The search covers 12 crystals of four elements and seeks a maximum zone-centre phonon frequency without LO shift of 834.23 cm⁻¹, within 20.00 cm⁻¹, using SevenNet-0 in SevenNet for one candidate after another.

The table below lists the volume per atom for each candidate, taken from earlier calculations.

| candidate | structure | volume per atom (Å³) |
|---|---|---|
| SrHfGa2O6 | Imm2 | 11.6 |
| ZnPbTeSe | R3m | 34.1 |
| CaNi4Si2Pb | P-6m2 | 16.4 |
| Mg6Cd2CN | P4/mmm | 17.5 |
| AlInCd2O5 | P6_3/mmc | 14.1 |
| HfCd2PbO6 | I4/m | 13.7 |
| BaCaSnO4 | Cmc2_1 | 15.7 |
| LaPb2BiO6 | P4/mmm | 17.7 |
| LaLuAl2O6 | R32 | 10.6 |
| Si2GePbO8 | C2/m | 9.9 |
| BaHf2SnO6 | Pmm2 | 14.8 |
| Ag2Au2SeO | Amm2 | 21.6 |

The search relies on a trend from earlier results for crystals of four elements: where the volume per atom is larger, the maximum zone-centre phonon frequency without LO shift is mostly lower.

The first candidate is CaNi4Si2Pb. Its maximum zone-centre phonon frequency without LO shift is 359.83 cm⁻¹.

Too low. A candidate with a smaller volume per atom follows, namely Si2GePbO8 at 9.9 Å³, and yields 833.91 cm⁻¹.

The crystal therefore fits the target, which ends the search.